**How the share of Ge replaced by Si must be set to reach the wanted lattice parameter c in LaRu3Ge2 (P6/mmm)**

Problem: at which share of Ge replaced by Si does the lattice parameter c of LaRu3Ge2 (P6/mmm) reach 3.63 Å, to within 0.01 Å? This is answered by calculations with PBEsol in GPAW. We may carry out runs at 0, 25, 50, 75 and 100 % and at no intermediate or additional settings.

We start at 50 % and obtain 3.70 Å. Too high, but the direction cannot be judged from one point. A second run at 75 % gives 3.66 Å. A straight line through the last two runs reaches the target at about 94 %. The nearest available setting is 100 %, which gives 3.62 Å. That is close enough to the target, so we stop here.